We searched for the biaxial strain in the (0001) plane at which Cd2SeS (P3m1) had a maximum zone-centre phonon frequency without LO shift of 382 cm⁻¹, allowing a deviation of 1 cm⁻¹. All runs used Stillinger-Weber in LAMMPS. We could only run calculations at -4.5, -3, -1.5 and 0 %, so we limited the search to these settings.

The first run, at 0 %, gave 363 cm⁻¹. We had started at one end of the range, and the result there was already too low. Because no setting lay further out on that side, the search could only continue in the other direction. The next run used -1.5 % and returned 370 cm⁻¹. A linear estimate from the last two runs put the target near -4.1 %. We used -4.5 %, the closest setting we could take, and obtained 382 cm⁻¹. This was within the tolerance, so the search stopped here.